To find a crystal with an effective electron mass of 0.166 mₑ within 0.030 mₑ among 13 crystals that contain tin, candidates are calculated one after another with LDA in SIESTA 5.4.2. Before these calculations, the geometries were relaxed with r2SCAN. Values of the band gap, known from earlier calculations, are given for each candidate in the table below.

```
candidate            band gap (eV)
SnO2 (rutile)                  0.8
HfGeSn2O8 (I-4m2)              0.5
Mg2SnF6 (P-62m)                3.9
MgSiGeSnN4 (Cm)                0.9
ZnAg2SnS4 (Pmn2_1)             0.4
Tl2SnCl6 (Fm-3m)               2.1
ZrHfSn2O8 (P2)                 2.9
Ba3HfSn2O9 (P4/mmm)            1.2
Si2GeSnO8 (P3)                 2.9
ZrSnO4 (Pnc2)                  2.9
LiSn2BiO6 (R3)                 1.9
ZrSnO3 (P4mm)                  1.3
BaSrHfSnO6 (Pmmm)              3.2
```

For crystals that contain tin, earlier results link a larger band gap with a larger effective electron mass in most cases, which indicates where to look next.

The search opens with Ba3HfSn2O9, at 0.233 mₑ.

This is too high, so a crystal with a smaller band gap is next: MgSiGeSnN4, with 0.9 eV. It gives 0.531 mₑ.

Against the rule of thumb, the value for MgSiGeSnN4 is further from the target than before. The band gap is therefore not all that counts, and further candidates follow. A value that is too high calls for a smaller band gap, so ZnAg2SnS4, whose band gap is 0.4 eV, is calculated next, giving 0.095 mₑ.

Following a straight line through the two latest results, the target lies at a band gap near 0.5 eV, so HfGeSn2O8 (0.5 eV), the nearest remaining candidate, is tried and gives 0.152 mₑ.

This crystal meets the target of 0.166 mₑ, so the search ends after four runs.